Which of these 8 crystals that contain gallium has an effective electron mass of 0.08 mₑ, within 0.01 mₑ? We find out by calculating effective electron mass for one candidate after another with revPBE in VASP. All structures had already been relaxed with PBEsol before these calculations.

Let's start from what we have: the minimum direct gap of every candidate, known from earlier calculations.

```
candidate   structure  minimum direct gap (eV)
Ga7As3P4           R3                     1.37
GaInO3             Cm                     1.39
Sc2GaInO6          R3                     3.60
Sc2GaIn2N5        R3m                     1.54
AlGaIn2O6          R3                     2.34
Ga2SiGeO7          Cm                     3.28
Ga2O3            R-3c                     3.06
AlGaInB5N8         Pm                     2.60
```

In crystals that contain gallium, the trend from earlier results is that the effective electron mass is mostly larger where the minimum direct gap is larger. We'll let that guide the choice.

The first candidate is Ga2O3, which gives 0.23 mₑ.

Too high. Next is AlGaIn2O6, whose minimum direct gap is smaller at 2.34 eV, and it gives 0.24 mₑ.

So AlGaIn2O6 took us further from the target, even though minimum direct gap said otherwise. Minimum direct gap is only a rough guide, and the search continues. Since the result is above the target, we pick Sc2GaIn2N5 with its smaller minimum direct gap of 1.54 eV. That gives 0.38 mₑ.

So Sc2GaIn2N5 took us further from the target, even though minimum direct gap said otherwise. Minimum direct gap is only a rough guide, and the search continues. Since the result is above the target, we pick Ga7As3P4 with its smaller minimum direct gap of 1.37 eV. That gives 0.08 mₑ.

This one meets the target of 0.08 mₑ within the tolerance, which makes it the crystal we were after.